Share of Sb replaced by As and the lattice parameter a of Sn2Sb2Te4S (P-3m1)

For Sn2Sb2Te4S (P-3m1), the question is which share of Sb replaced by As gives a lattice parameter a of 7.47 Å within 0.01 Å. Each run is a rev-vdW-DF2 calculation in VASP. The answer is limited to the computed settings, which are 0, 25, 50, 75 and 100 %.

The search begins at 75 % with a result of 7.32 Å. This is too low, and one run does not show which way to go, so a second run is made at 100 %. It gives 7.24 Å.

The last two results, joined by a straight line, point to about 28 %. At 25 %, the nearest setting, the result is 7.42 Å. Drawing a straight line through the last two runs puts the target near 4 %. The closest available setting is 0 %, which gives 7.47 Å. This is within the tolerance of the target, and the search ends after four runs.